What biaxial strain in the (11-20) plane gives GaCo4Ge3 (R3) the density we want?

The question here is which biaxial strain in the (11-20) plane brings the density of GaCo4Ge3 (R3) to 8.835 g/cm³, within 0.020 g/cm³. We answer it with PBEsol calculations in GPAW 26.7.0. The choice is limited to the settings that can actually be calculated, namely -2, -1, 0, +1 and +2 %.

We start at 0 % and get 9.041 g/cm³. With the current value too high, we can use a simple physical fact. Stretching a crystal usually lowers its density. Following this, the search moves to +2 % and obtains 8.833 g/cm³. That is close enough, and the search ends. Interpolated between the runs, the precise point for 8.835 g/cm³ lies near +1.98 %.